For BaO2 (I4/mmm) I look for the pressure that brings the density to 6.20 g/cm³ within 0.03 g/cm³. The runs are PET-OMat-S+D3(BJ) calculations done in UPET. The available settings are limited to 0, 2.5, 5, 7.5 and 10 GPa. No other settings can be run.

The run at 0 GPa comes first and gives 5.56 g/cm³. So far the result is too low. It is known that pressure raises the density. This points me to 2.5 GPa, and that run gives 5.74 g/cm³. A straight line through the last two runs reaches the target at about 8.9 GPa. The nearest setting available is 10 GPa, which gives 6.19 g/cm³. This is within the tolerance, so I stop here.